This section finds the strain along [100] under uniaxial stress that gives CdZnS2 (P-4m2) a minimum direct gap of 1.314 eV. The tolerance is 0.008 eV. PBE calculations in Elk 10.4.9 are used. The available settings are -4.5, -3, -1.5 and 0 %. No other settings can be run.

A first calculation at 0 % yields 1.355 eV. The starting setting was at the edge of the range, and its value is too high. So the search can only move one way. Next is −1.5 %, with a result of 1.315 eV. This is within the tolerance, so the search ends.